Our aim was to tune the biaxial strain in the (001) plane until the band gap of MgGa4CdO8 (F-43m) came within 0.003 eV of 2.307 eV. All runs were done in VASP 6.6.1 with PBEsol. The calculations could be done at -2, -1, 0, +1 and +2 % only.

The run at 0 % comes out at 2.289 eV. The result is too low. With only one point the direction is unclear, so we checked +2 % as well: 2.105 eV.

We went in the wrong direction there. Switching to the other side, at -1 %, gives 2.306 eV. That lies within the tolerance of the target, so no more runs are needed.

The table that follows gives each of these runs in the order they were performed.

\begin{tabular}{lr}
\hline
strain (\%) & band gap (eV) \\
\hline
0 & 2.289 \\
2 & 2.105 \\
-1 & 2.306 \\
\hline
\end{tabular}